The question is which of 15 crystals that contain germanium has a formation energy of -0.534 eV/atom, within 0.080 eV/atom. The formation energy is calculated with PBEsol in SIESTA, one candidate at a time. Here are the volumes per atom of the candidates, taken from calculations done before:

```
candidate           volume per atom (Å³)
Co4Si3Ge (R3)                     10.966
GeBiSbSe4 (I-4m2)                 27.000
Cu2GeSe3 (Imm2)                   22.015
Ge2SnN4 (P2_1/m)                  14.034
TiTaSi3Ge (C2)                    14.489
SiGe5P8 (Pm)                      22.669
In2CdGeBi4 (I-42m)                36.667
GeSnSe4 (Cmmm)                    25.697
Co3NiGe4 (R3)                     12.210
SiGeSnO6 (P1)                     13.680
Co4SiGe (Pmn2_1)                  10.798
Ge2Sn9C (P3m1)                    30.152
In2GeTe4 (I-4m2)                  30.205
Al2SiGeO7 (Cm)                    10.578
Ge4Se3S5 (Cm)                     20.694
```

Among crystals that contain germanium, a larger volume per atom has mostly gone together with a higher formation energy in earlier results, and we can use that to pick candidates.

First up is Al2SiGeO7, with a formation energy of -2.634 eV/atom. The result is below the target, so I moved to a crystal with a larger volume per atom, namely In2GeTe4 (30.205 Å³). That gives -0.113 eV/atom. Fitting a straight line to the last two results gives a volume per atom of about 26.927 Å³. The remaining candidate closest to that is GeBiSbSe4 (27.000 Å³), and it comes out at -0.210 eV/atom. The linear estimate through the last two runs is a volume per atom near 16.295 Å³. The best match left is TiTaSi3Ge, with 14.489 Å³, giving -0.555 eV/atom. So this crystal is the one, found after four runs.